Screening crystals of space group Pmmn by maximum zone-centre phonon frequency without LO shift

The aim was to find, among 15 crystals of space group Pmmn, one whose maximum zone-centre phonon frequency without LO shift is 322.4 cm⁻¹ to within 30.0 cm⁻¹, calculating candidates one after another with PET-MAD-S 1.6 in UPET. The mean nearest-neighbour distance of every candidate is available from earlier calculations and is collected here.

```
candidate  mean nearest-neighbour distance (Å)
RuB2                                    1.9379
NiSi                                    2.3262
CaCdF4                                  2.3348
Ti2SiC                                  2.1876
ScTiN2                                  2.1433
Ta2SiC                                  2.2448
CuAg2Sn                                 2.8531
Ag3Sn                                   2.9576
RuC2                                    1.6849
Zr2SiC                                  2.3842
Hf2SiC                                  2.3435
ScInN2                                  2.2521
ZnPbS2                                  2.5762
TiV                                     2.5710
AlCu                                    2.5210
```

For crystals of space group Pmmn, earlier results show a lower maximum zone-centre phonon frequency without LO shift mostly where the mean nearest-neighbour distance is larger, so this trend guides the search. For Ag3Sn, the first candidate, the maximum zone-centre phonon frequency without LO shift is 150.6 cm⁻¹. The result is under the target, so the next choice was ZnPbS2, with its smaller mean nearest-neighbour distance of 2.5762 Å. It gives 288.2 cm⁻¹. The last two results, taken on a straight line, call for a mean nearest-neighbour distance near 2.4814 Å, and the best match remaining, AlCu with 2.5210 Å, gives 337.4 cm⁻¹. With this the target of 322.4 cm⁻¹ is met within the tolerance, and this crystal is the answer.